At which biaxial strain in the (001) plane does the volume per atom of Co3Ir (Cmmm) come to 11.242 Å³, within 0.050 Å³? The question was answered with PBEsol calculations carried out in the unnamed code. Runs are available at -3, -1.5, 0, +1.5 and +3 % and at no other settings, which means the setting in question can only be one of these.

Starting at −3 %, the calculation gives 11.010 Å³.

It is known that stretching a crystal usually gives it more volume. With the current value too low, this pointed the search toward −1.5 %, and the run there gave 11.236 Å³. That is close enough to 11.242 Å³ to fall within the tolerance, and no further runs were needed.